The task is to find, among 9 crystals that contain titanium, a crystal whose density is 6.867 g/cm³ to within 0.100 g/cm³. Each candidate is calculated separately using the unnamed plane-wave code with HSE06.

The mean atomic mass of each candidate is already known and is listed below.

\begin{tabular}{lrr}
\hline
candidate & structure & mean atomic mass (u) \\
\hline
HfTiSi3Ge & C2 & 63.9 \\
ZrTi2C3 & Immm & 37.2 \\
Ti2Ni & I4/mcm & 51.5 \\
Ti2SiGeO8 & I-4m2 & 27.0 \\
HfTiO4 & P2\_12\_12\_1 & 48.4 \\
TiAlAg2 & P4/mmm & 72.6 \\
TiV2N & P4/nmm & 40.9 \\
Ti2AlN & R-3m & 34.2 \\
ZrTiC2 & P-3m1 & 40.8 \\
\hline
\end{tabular}

Earlier results for crystals that contain titanium show that those with a higher mean atomic mass mostly have a higher density, and I used this to guide my choice. The first candidate is TiAlAg2, with a density of 7.176 g/cm³. Since the result is too high, I moved to HfTiSi3Ge, whose mean atomic mass is lower at 63.9 u. The result is 6.881 g/cm³. This is the crystal I was looking for, so the search ends after two runs.